The task is to find which of 12 crystals of space group C2/m has an effective hole mass of 1.37 mₑ, within 0.07 mₑ. For this, the effective hole mass of one candidate after another is calculated with PBEsol, using Quantum ESPRESSO 7.5. Earlier calculations have provided the band gap of all candidates. They are collected in the following table.

| candidate | band gap (eV) |
|---|---|
| Y2Sc2InN5 | 0.704 |
| NbInO4 | 3.556 |
| Sc4InN5 | 0.692 |
| Hf3SiO8 | 2.806 |
| Ca6AsP2I3 | 1.440 |
| ScAl3Ga2N6 | 2.872 |
| Li2ZnGeO4 | 2.635 |
| K3LaY2Te6 | 1.238 |
| Cr2CuAgO4 | 0.626 |
| LaTaPb2O6 | 1.822 |
| ZrSi3O8 | 3.036 |
| Mg2ZnCdS4 | 1.219 |

Among crystals of space group C2/m, a larger band gap has mostly been found together with a larger effective hole mass in earlier results. The search is guided by this rule.

To begin with, the effective hole mass of ZrSi3O8 is calculated. It is 1.55 mₑ. The result lies above the target. For this reason Hf3SiO8 is taken next, as its band gap is smaller (2.806 eV). A value of 2.39 mₑ is obtained. For Hf3SiO8, the result moved away from the target rather than towards it. It can be seen that band gap is not the only thing that matters. The search is therefore carried on. A smaller band gap should bring the value down, so Ca6AsP2I3 is chosen, with 1.440 eV. Its result is 0.61 mₑ. The next candidate is chosen with a straight line through the last two results, which meets the target at a band gap of about 2.023 eV. This is closest to LaTaPb2O6 (1.822 eV), which gives 0.83 mₑ. This result is too low, so a crystal with a larger band gap is chosen next: Li2ZnGeO4, whose band gap is 2.635 eV. It gives 1.41 mₑ. The crystal that was sought has thus been found.